**Finding a crystal with a given mean nearest-neighbour distance among crystals of four elements**

Aim of this series: pick out, from 11 crystals of four elements, a crystal with a mean nearest-neighbour distance of 2.021 Å within 0.030 Å, calculating one candidate at a time with r2SCAN in VASP.

Listed below is the mean atomic mass of each candidate, known in advance.

```
candidate    structure  mean atomic mass (u)
MnTl4SnF12        R-3m                    68
AlGaIn2P4        P-4m2                    56
NbMoSi2Ge2          Pm                    65
TiTaNb4N6         P3m1                    57
BaCaPI            Pmm2                    84
ZnSn2Pb3Se6       P4mm                   117
Pd2Pt6Si7Ge         Pm                   103
TiTa3Nb2C3          Cm                    90
Si3Ge2SnN8          Pm                    33
ZrHfTi2N4         P4mm                    53
SrZr2SnO6         Cmmm                    48
```

Guide for the choice: in earlier results for crystals of four elements, those with a higher mean atomic mass mostly also had a larger mean nearest-neighbour distance. Started with NbMoSi2Ge2, which gave 2.558 Å. The last result was above the target. Next was Si3Ge2SnN8, chosen for its lower mean atomic mass of 33 u, and it gave 1.772 Å. Fitting a straight line to the last two results pointed to a mean atomic mass of about 43 u. Next was SrZr2SnO6, with 48 u, the nearest available. Result: 2.197 Å. The search ended without a match. The results so far and the rule guiding the search indicated that the wanted crystal should have a mean atomic mass between 33 u and 48 u, but none of the untried candidates fell in that range. The closest result was that of SrZr2SnO6, at 2.197 Å.